# The thickness of a film with (100) faces at which TiO2 (rutile) reaches a desired ionisation energy

To find where the ionisation energy of TiO2 (rutile) comes to 8.031 eV, within 0.020 eV, we vary the thickness of a film with (100) faces and calculate each setting with r2SCAN in VASP. All calculations start from crystal structures that PBEsol has already relaxed. Each candidate setting must come from this list: 4.6, 6.9, 9.2 and 11.5 Å.

The search opens at 6.9 Å with a result of 8.200 eV.

We are above the target but cannot yet tell which way to move, so the next run uses 11.5 Å and returns 8.025 eV.

That meets the target of 8.031 eV within the tolerance, so no further runs are needed.